# Picking out a crystal of wanted formation energy from crystals of two elements

We search 11 crystals of two elements for one with a formation energy of −1.7822 eV/atom, within 0.1000 eV/atom, computing candidates one by one with MACE-MPA-0+D3(BJ) in MACE.

Known values of the volume per atom, taken from earlier calculations, are given for all candidates in the table.

```
candidate    structure  volume per atom (Å³)
ZnTe          wurtzite                 28.70
InP           wurtzite                 25.89
Sb2S3             Pnma                 23.98
TiO2            P6_422                 19.96
Lu2O3            P-3m1                 12.44
RbO               Immm                 22.33
ZrO2            P3_121                 25.53
ZnTe       zinc blende                 28.63
Sc2O3             C2/m                 12.09
HfO2          P4_2/nmc                 11.02
ZrTe5             Cmcm                 32.75
```

Among crystals of two elements, a larger volume per atom has mostly gone with a higher formation energy in earlier results, and the search uses this as a guide.

1. The first candidate is HfO2, with a formation energy of −3.7658 eV/atom.
2. Below target, so we choose a larger volume per atom. TiO2 (19.96 Å³) gives −3.0829 eV/atom.
3. With the result too low, we turn to InP, which has a larger volume per atom (25.89 Å³). Result: −0.1740 eV/atom.
4. The linear estimate from the last two results is a volume per atom of about 22.61 Å³. RbO, with 22.33 Å³, is nearest among those left and gives −1.2362 eV/atom.

Of all the crystals tried in four runs, RbO came closest, at −1.2362 eV/atom. The results and the rule guiding the search point to a volume per atom between 19.96 Å³ and 22.33 Å³ for the wanted crystal, yet no untried candidate lies in that window, so the search stops without a match.